Which strain along [0001] under uniaxial stress brings the minimum direct gap of Ge3N4 (P6_3/m) to 1.80 eV, within 0.01 eV? Calculations with PBE, carried out in the unnamed plane-wave code, settle this. Runs are possible at -1.6, -0.8, 0, +0.8 and +1.6 % and at no other setting.

A first calculation at 0 % gives 1.82 eV. The result lies above the target. A single run cannot reveal the trend, so the next run is at +1.6 %. The value there is 1.77 eV. A linear estimate from the last two runs puts the target near +0.64 %. We run at +0.8 %, the closest available setting, and obtain 1.80 eV. This value is close enough to the target of 1.80 eV. No further run is needed.

The complete sequence of runs is given in the table that follows. Each row corresponds to one run, in chronological order.

| strain (%) | minimum direct gap (eV) |
|---|---|
| 0 | 1.82 |
| 1.6 | 1.77 |
| 0.8 | 1.80 |